Tuning the volume per atom of SnH20Se2C8Cl4 (P2_1/c) by pressure

At which pressure does the volume per atom of SnH20Se2C8Cl4 (P2_1/c) reach 11.563 Å³, within 0.090 Å³? This is answered here by calculations with r2SCAN+D3(BJ)-ATM in the unnamed code. For reference, the available settings are 0, 0.5, 1 and 2 GPa, and no others.

Starting at 1 GPa, the calculation gives 10.974 Å³. A value that is too low calls for a change of setting, and pressure lowers the volume per atom. The next choice is 0.5 GPa, with a result of 11.314 Å³.

A straight line through the last two runs reaches the target at about 0.13 GPa. The nearest available setting is 0 GPa, which gives 11.787 Å³. The search stops here with no setting found. The target of 11.563 Å³ falls between the results for the neighbouring settings 0 GPa and 0.5 GPa, but both miss the tolerance. The closest result is 11.787 Å³, for 0 GPa. Between them, a straight line reaches the target at about 0.24 GPa.

All runs described so far appear in the following table, in the order they were carried out.

| pressure (GPa) | volume per atom (Å³) |
|---|---|
| 1 | 10.974 |
| 0.5 | 11.314 |
| 0 | 11.787 |